### A target band gap among crystals that contain nitrogen

The target is a band gap of 5.877 eV, with a tolerance of 0.200 eV. There are 10 crystals that contain nitrogen to choose from. Each band gap comes from an r2SCAN+D4 calculation in the unnamed code. Each candidate has a known volume per atom from previous calculations. The table shows these values.

| candidate | structure | volume per atom (Å³) |
|---|---|---|
| B2PN | Pmn2_1 | 8.6 |
| In6As5N | P31m | 25.6 |
| GaN | wurtzite | 11.3 |
| KN3 | I4/mcm | 27.7 |
| Ga5AsP3N | Imm2 | 18.4 |
| BN | wurtzite | 5.9 |
| AlN | wurtzite | 10.3 |
| GaIn2N3 | P3m1 | 14.1 |
| Al4CN2O | I-42m | 10.7 |
| Ga2PN | P-6m2 | 17.5 |

Earlier results for crystals that contain nitrogen show a trend. Those with a larger volume per atom mostly have a smaller band gap. This trend guides the choice of candidates.

1. The first candidate is GaIn2N3. Its band gap comes out as 0.278 eV.
2. This lies below the target. Next is BN, whose volume per atom is smaller, at 5.9 Å³. Its result is 5.742 eV.

The target is met by BN, with 5.742 eV, after two runs.